Which share of Se replaced by S gives GeSe2 (Fdd2) a band gap of 1.791 eV, within 0.040 eV? Calculations with PBE, carried out in Quantum ESPRESSO, settle this. Calculations are available only at 0, 25, 50, 83.3 and 100 %.

The first setting tried is 83.3 %. It gives 2.007 eV.

The target lies below this value. A second run at 50 % is needed to see which way the value moves. It returns 1.781 eV.

This result is within the tolerance. No further run is needed.